**SiO2 (P3_121): in-plane stress as controlled by biaxial strain in the (0001) plane**

The question addressed here is what biaxial strain in the (0001) plane gives SiO2 (P3_121) an in-plane stress of 1.029 GPa, to within 0.200 GPa. Each step is a calculation with PET-OMAD-S, carried out in UPET. The available settings are limited to -2.4, -1.2, +1.2 and +2.4 %.

At +2.4 %, the starting point, the result is 1.821 GPa.

It is known that more stretching needs more tensile stress. As the value at this point was too high, +1.2 % was chosen next and returned 0.970 GPa.

The result falls within the tolerance, which completes the search.

An interpolation between the calculated points places exactly 1.029 GPa at about +1.28 %.